I searched for the biaxial strain in its plane at which the electron affinity of GeSnI4 (single layer) is 3.865 eV, give or take 0.020 eV, using HSE06+D3(BJ) in VASP 6.6.1. All structures had been relaxed beforehand with PBE. For the setting itself, the options are limited to -1.5, -0.75, 0, +0.75 and +1.5 %.

First I tried -0.75 % and got 3.713 eV.

Too low, but with only one run I couldn't tell which way to move. A second run at -1.5 % gave 3.631 eV.

Drawing a straight line through the last two results puts the target near +0.64 %, so I went to the closest setting, +0.75 %, and got 3.870 eV.

That was close enough, so the search ended after three runs.